Screening crystals of space group Amm2 that contain phosphorus by minimum direct gap

The aim is to find, among 9 crystals of space group Amm2 that contain phosphorus, a crystal whose minimum direct gap is 2.07 eV within 0.04 eV. We use G0W0@PBE in VASP 6.6.1 and calculate one candidate at a time. All calculations start from structures relaxed with PBEsol.

Below, each candidate is shown with its mean atomic mass, which is known beforehand.

```
candidate   mean atomic mass (u)
In4AsP3                    78.39
AlGa3P4                    45.01
Al2Ga2AsP3                 45.16
Ga4As3P                    66.83
AlGa2InP4                  50.64
Al4As3P                    45.46
Ga4AsP3                    55.84
GaIn3P4                    67.26
Al4AsP3                    34.47
```

For crystals of space group Amm2 that contain phosphorus, earlier results suggest that as the mean atomic mass rises, the minimum direct gap tends to fall. That helps in choosing which candidate to try.

We start with GaIn3P4, which gives 1.22 eV.

That falls short. A crystal with a lower mean atomic mass is next, namely AlGa3P4 at 45.01 u, giving 2.16 eV.

A straight line through the last two points reaches the target at a mean atomic mass near 47.14 u. The best match left is Al4As3P, with a mean atomic mass of 45.46 u, which gives 2.01 eV.

We need a higher value, so we choose Al2Ga2AsP3 with its lower mean atomic mass of 45.16 u. It gives 2.10 eV.

The search ends here, since this crystal is the one sought.